Adjusting biaxial strain in the (0001) plane to reach a target volume per atom in BiSe (P-3m1)

For BiSe (P-3m1), the biaxial strain in the (0001) plane is varied until the volume per atom comes to 29.76 Å³ within 0.02 Å³, with each run calculated by r2SCAN+D3(BJ) in VASP 6.6.1. The available settings are -1, -0.5, 0, +0.5 and +1 %, and runs at settings in between are not possible.

The search begins at +0.5 %, which gives 30.07 Å³. So far the result is too high. It is known that stretching a crystal usually gives it more volume. Following this, the search moves to −0.5 % and obtains 29.86 Å³. Using a straight line through the two latest results gives about −0.98 %, and the run at −1 %, the nearest setting, gives 29.76 Å³. With 29.76 Å³ at −1 %, the target of 29.76 Å³ is met after three runs.

The table below lists every run described above, in the order in which it was made.

| strain (%) | volume per atom (Å³) |
|---|---|
| 0.5 | 30.07 |
| −0.5 | 29.86 |
| −1 | 29.76 |